TaW2 (Fmmm): finding the strain along [010] under uniaxial stress that gives a chosen density

Which strain along [010] under uniaxial stress brings the density of TaW2 (Fmmm) to 18.11 g/cm³, within 0.01 g/cm³? Calculations with PBE, carried out in VASP, settle this. The available runs are limited to -0.75, 0, +0.75 and +1.5 %.

A first calculation at 0 % gives 18.15 g/cm³.
The value so far is too high. It is known that stretching a crystal usually lowers its density. The next setting is therefore +1.5 %, on the side this points to. It gives 18.05 g/cm³.
A linear estimate from the last two runs puts the target near +0.60 %. We run at +0.75 %, the closest available setting, and obtain 18.11 g/cm³.
With this result the target is met within the tolerance. In total the search took three runs.